The aim here is to find which of 14 crystals that contain gallium has a band gap of 5.498 eV within 0.200 eV, calculating the band gap with rSCAN in VASP 6.6.1 for one candidate at a time. The calculations start from structures that had already been relaxed with PBEsol.

The mean atomic mass, already known for each candidate, is listed in the following table.

```
candidate    structure  mean atomic mass (u)
Mn3Ga           I4/mmm                    59
Al3GaO6             R3                    25
Al3Ga3InSb7         Cm                    90
Ga2O3             R-3c                    37
Sc2GaAuGe2        Pmm2                    84
GaAlN2          P4/mmm                    31
YGaSbP            Pmm2                    78
AlGaIn2N4           Pm                    48
Hf2Ga           I4/mcm                   142
YSc2Ga2N5          R3m                    39
Y2Ga3N5         I4/mmm                    46
AlGaO3              Cm                    29
Al2Ga2AsN3          Pm                    39
Nb2GaCo3      P6_3/mmc                    72
```

Among crystals that contain gallium, a higher mean atomic mass has mostly gone along with a smaller band gap in earlier results, which served as a guide in this search.

AlGaIn2N4 is taken first, and its band gap comes to 1.242 eV. As the result falls short of the target, Al3GaO6, with a lower mean atomic mass of 25 u, is calculated next and gives 5.616 eV. That matches 5.498 eV within the tolerance, so this crystal is the one being looked for.